Among crystals that contain sodium: a crystal with a specified band gap

Target: a band gap of 3.319 eV, within 0.200 eV, among 10 crystals that contain sodium. Each candidate is calculated in turn using WC in FLEUR MaX-R8.1. Before the calculations, the structures were relaxed using PBEsol.

The table gives the known mean atomic mass for every candidate.

| candidate | mean atomic mass (u) |
|---|---|
| NaF (P6_3/mmc) | 21.0 |
| Na2BrF (P4/mmm) | 36.2 |
| Na2Te (antifluorite) | 57.9 |
| Na2TaNbO6 (P4/mmm) | 41.6 |
| NaLi3H4 (Pm-3m) | 6.0 |
| NaSn2 (I4/mmm) | 86.8 |
| Na3P (P6_3/mmc) | 25.0 |
| Rb2NaInF6 (Fm-3m) | 42.3 |
| NaAgCl2 (Pmmn) | 50.4 |
| NaSr2SiI (P4mm) | 70.6 |

The choice is guided by earlier results for crystals that contain sodium: where the mean atomic mass is higher, the band gap is mostly smaller. Starting with NaSn2, the calculated band gap is 0.000 eV. The last result is too low, so a crystal with a lower mean atomic mass comes next: Na2Te, at 57.9 u. It gives 2.025 eV. By a linear estimate, the target corresponds to a mean atomic mass of about 39.4 u. Of the remaining candidates, Na2TaNbO6 is closest at 41.6 u. Its result is 1.689 eV. Contrary to the rule of thumb, the result for Na2TaNbO6 moves away from the target, so the mean atomic mass is only a rough guide. The search continues. As the value is below the target, Na3P is chosen next for its lower mean atomic mass of 25.0 u. It yields 0.449 eV. Na3P runs against the expected trend and moves away from the target. Other factors besides the mean atomic mass play a part. The search continues. As the value is below the target, NaLi3H4 is chosen next for its lower mean atomic mass of 6.0 u. It yields 3.320 eV. Close enough to 3.319 eV, so this crystal is the one looked for.